Finding the pressure that gives SrZrSnPbO6 (P4/mmm) the wanted volume per atom

At which pressure does the volume per atom of SrZrSnPbO6 (P4/mmm) come to 14.19 Å³, within 0.03 Å³? Calculations with SevenNet-0 in SevenNet answer this. Runs can only be set up at the following settings: 0, 2.5, 5 and 7.5 GPa.

The first run, at 0 GPa, gives 14.40 Å³. So far the result is too high, and it is known that pressure lowers the volume per atom. The search therefore continues with 5 GPa and obtains 13.97 Å³. Next, a linear estimate from the last two runs gives about 2.4 GPa, so the run is made at 2.5 GPa. It gives 14.18 Å³. The target of 14.19 Å³ is now met within the tolerance, and the search is complete.

The table below lists every run described above, in the order in which they were made.

```
pressure (GPa)  volume per atom (Å³)
0                              14.40
5                              13.97
2.5                            14.18
```